The task is to find the biaxial strain in the (111) plane at which CeN (rock salt) has a mean nearest-neighbour distance of 2.523 Å, within 0.001 Å. Calculations with r2SCAN, run in VASP 6.6.1, provide the answer. The available runs cover -1, -0.5, 0, +0.5 and +1 % and nothing in between.

We start at 0 % and obtain 2.518 Å. So far the result is too low, and stretching a crystal usually moves its atoms apart. That points the search toward +1 %, where the value becomes 2.528 Å. Drawing a straight line through the last two points puts the target near +0.50 %. The closest setting we can use is +0.5 %, and it yields 2.523 Å. With the target reached within the tolerance, no further runs are needed. In total the search took three runs.